# Finding the biaxial strain in the (0001) plane at which Hf2Ti3N5 (R-3m) reaches a target mean nearest-neighbour distance

The question is at which biaxial strain in the (0001) plane the mean nearest-neighbour distance of Hf2Ti3N5 (R-3m) reaches 2.1951 Å, within 0.0010 Å. This can be answered with calculations using PBE in VASP. Runs can be set up at -1, 0, +1 and +2 %, but not at any setting other than these.

The first run, at 0 %, gives 2.1776 Å. So far the result is too low, and because stretching a crystal usually moves its atoms apart, the search moves to +2 %. That run gives 2.1956 Å. That falls within the tolerance around the target, which ends the search. Between the runs, an interpolation gives about +1.94 % as the setting for exactly 2.1951 Å.